This search looked for a crystal among 11 crystals that contain tin whose bulk modulus was 115.62 GPa to within 7.00 GPa. Each candidate was calculated separately with PBEsol in the unnamed code.

Values of volume per atom for each candidate, taken from earlier calculations, were as follows.

```
candidate	volume per atom (Å³)
Mg3CdSiSnO8 (R3m)	11.1
GeSn4Te5 (I4)	30.2
CdCu2SnSe3S (Cm)	23.1
Si3Ge2SnN8 (C2/m)	9.6
SnPb3Te4 (Cmmm)	32.9
MnNiSn (P6_3/mmc)	14.4
CdSnO3 (R3c)	12.4
FeRu2Sn (Heusler)	14.5
VSnO4 (P-42_1m)	10.9
InAu2Sn (P-6m2)	22.1
InAg6Sn (Fm-3m)	17.9
```

Earlier results for crystals that contain tin showed that those with a larger volume per atom mostly had a lower bulk modulus. This guided the choice of candidates.

The first candidate was FeRu2Sn, with a bulk modulus of 224.38 GPa. The result was above the target, so the next candidate had a larger volume per atom. This was CdCu2SnSe3S (23.1 Å³), which gave 65.45 GPa. A straight line through the last two results gave about 20.4 Å³ for the volume per atom at the target. The candidate left closest to this was InAu2Sn, at 22.1 Å³, and it gave 91.20 GPa. Being too low, the value called for a crystal with a smaller volume per atom. InAg6Sn, at 17.9 Å³, was chosen and gave 101.96 GPa. The search ended without a match. Based on the results so far and the rule that guided the search, the wanted crystal was expected to have a volume per atom between 14.5 Å³ and 17.9 Å³, but none of the untried candidates fell in that range. The closest result was that of InAg6Sn, at 101.96 GPa.